Which pressure gives Cs2SnCl6 (Fm-3m) a band gap of 2.462 eV, within 0.010 eV? We find out by calculation with PBEsol in the unnamed plane-wave code. Only the settings 0, 0.5, 1 and 2 GPa are open to us.

The first run, at 0 GPa, gives 2.597 eV.

The search starts at the edge of the range of settings. That first value is already too high. So every remaining candidate lies on one side. Next comes 0.5 GPa. The result is 2.522 eV.

By a linear estimate, the target lies at about 0.90 GPa. The nearest setting available is 1 GPa, which yields 2.460 eV.

That result is close enough to the target of 2.462 eV. The search stops here.

Below, each run appears once, in the order in which it was made.

\begin{tabular}{lr}
\hline
pressure (GPa) & band gap (eV) \\
\hline
0 & 2.597 \\
0.5 & 2.522 \\
1 & 2.460 \\
\hline
\end{tabular}